### Finding the share of Li replaced by Na at which LiCl (rock salt) reaches a given Poisson's ratio

At what share of Li replaced by Na does the Poisson's ratio of LiCl (rock salt) reach 0.248, to within 0.001? We answer this with calculations using PBEsol in VASP. Only the settings 0, 25, 50, 75 and 100 % are open to calculation, so the search proceeds over this list alone.

The first run, at 25 %, gives 0.237.
We are below the target and do not yet know the direction to move in, so we calculate at 0 % as well and get 0.224.
The straight line through the two latest runs meets the target at about 46 %. Taking the nearest available setting, 50 %, we find 0.246.
The value moved the right way, though not far enough. A run further on, at 75 %, gives 0.248.
This is within the tolerance of the target, so the search ends here.